Locating the share of Pt replaced by Cu at which Pt (fcc) reached the desired lattice parameter a

Calculations with MACE-MPA-0 in MACE 0.3.16 were made to find at which share of Pt replaced by Cu the lattice parameter a of Pt (fcc) would come to 3.740 Å, with a tolerance of 0.020 Å. Calculations could be performed at 0, 25, 75 and 100 %, and at these settings alone.

The first run, at 100 %, gave 3.640 Å.

A value that was too low came from the first run, which had used the outermost setting. This left settings on a single side, and the run with 75 % that came next gave 3.731 Å.

This lay within the tolerance of the target, and the search ended there after two runs.